At which share of Te replaced by Se does Bi2Te3 (R3m) have a volume per atom of 29.37 Å³, within 0.30 Å³? To find out, we run SevenNet-0+D3(BJ) calculations in SevenNet at several settings. Here the available settings are 0, 33.3, 66.7, 83.3 and 100 %, and results exist for no others.

A first calculation at 66.7 % yields 30.20 Å³. This is too high, and with a single run it is not clear which way to go, so a second run is made at 0 %. It gives 33.75 Å³. On a straight line through the last two points, the target lies at about 82 %. The closest setting we can use is 83.3 %, and there the result is 29.35 Å³. This is within the tolerance, so the search ends here after three runs.